Which of the crystals that contain aluminium has the wanted density

We look for a density of 4.155 g/cm³, within 0.080 g/cm³, among 11 crystals that contain aluminium. Each candidate gets its own PBEsol+D3(BJ) calculation in VASP. The table lists the mean atomic mass of each candidate, which is already known:

| candidate | structure | mean atomic mass (u) |
|---|---|---|
| AlP | zinc blende | 29 |
| Al2O3 | P-6m2 | 20 |
| Al2O3 | R-3c | 20 |
| AlSn | WC type | 73 |
| Al2O3 | Amm2 | 20 |
| AlN | wurtzite | 20 |
| AlRu | CsCl type | 64 |
| TiAl | CsCl type | 37 |
| TiAl3 | I4/mmm | 32 |
| Al2O3 | P-3m1 | 20 |
| MgAl2C2 | P-3m1 | 20 |

Among crystals that contain aluminium, those with a higher mean atomic mass mostly have a higher density. We use this trend to choose the next candidate. The search begins with AlN. The result is 3.314 g/cm³. Below target. We move to a higher mean atomic mass and calculate AlP, at 29 u. This gives 2.407 g/cm³. The result for AlP moved away from the target, against the rule of thumb. So the mean atomic mass is not all that counts. The search continues. Since the result is too low, the next choice is TiAl, with a higher mean atomic mass of 37 u. The calculation gives 4.118 g/cm³. Its result lies within the tolerance of the target value, 4.155 g/cm³. This crystal is the one sought.